**Search for a target maximum zone-centre phonon frequency without LO shift among crystals of space group P4/mmm that contain selenium**

Among 16 crystals of space group P4/mmm that contain selenium, I want the one whose maximum zone-centre phonon frequency without LO shift comes to 168.7 cm⁻¹ within 9.0 cm⁻¹. The maximum zone-centre phonon frequency without LO shift is calculated with MACE-MPA-0 in MACE 0.3.16, candidate by candidate. For each candidate the bulk modulus is already known from earlier calculations, as follows.

| candidate | bulk modulus (GPa) |
|---|---|
| MnGe3TeSe3 | 61.4 |
| BaSnSeO2 | 74.5 |
| Mg2CdSnSe4 | 56.6 |
| Cd2Sn2Te3Se | 40.2 |
| YPbPSe | 63.3 |
| GaCuTeSe | 55.6 |
| CdSnSeS | 49.9 |
| Ge3PbTeSe3 | 50.8 |
| CuGe3TeSe3 | 60.4 |
| Cd2SeS | 64.4 |
| Mg4As2Se | 50.2 |
| GeSnSeS | 59.1 |
| Mn2TeSe | 48.1 |
| InPbSe2 | 46.5 |
| LaTiSeO2 | 135.5 |
| SrNbSeO2 | 100.1 |

Among crystals of space group P4/mmm that contain selenium, a higher bulk modulus has mostly gone with a higher maximum zone-centre phonon frequency without LO shift in earlier results, so I let the bulk modulus guide my choice. For SrNbSeO2, the first candidate, the maximum zone-centre phonon frequency without LO shift is 367.4 cm⁻¹. Too high, so next a crystal with a lower bulk modulus: InPbSe2, at 46.5 GPa. It gives 103.0 cm⁻¹. Drawing a straight line through the last two points, I expect the target near a bulk modulus of 59.8 GPa. I take CuGe3TeSe3 (60.4 GPa) and get 122.8 cm⁻¹. The result is too low. Next is BaSnSeO2, with a bulk modulus of 74.5 GPa, which is higher. It gives 320.7 cm⁻¹. Linear estimate: a bulk modulus of about 63.7 GPa. Among the remaining crystals YPbPSe comes closest at 63.3 GPa. It gives 170.4 cm⁻¹. This is the crystal sought. Search finished after five runs.